Here the number of layers is varied until the calculated minimum direct gap of SnPbO2 (P4/nmm) lies within 0.050 eV of 2.507 eV. All runs use PBE+D3(BJ) in VASP 6.6.1. Runs are possible only at the following settings: 1, 2, 3 and 5 layers.

A first calculation at 5 layers yields 1.605 eV. With the starting setting at the edge of what is available and its result below the target, the search can only proceed in one direction. It moves to 2 layers, where the calculation returns 2.237 eV. Since the last change helped but fell short, the setting is pushed further to 1 layer. The result there is 2.536 eV. Since the result falls inside the tolerance, the search is complete after three runs.

The following table gathers the runs from the preceding steps, kept in the order in which they were made.

| layers | minimum direct gap (eV) |
|---|---|
| 5 | 1.605 |
| 2 | 2.237 |
| 1 | 2.536 |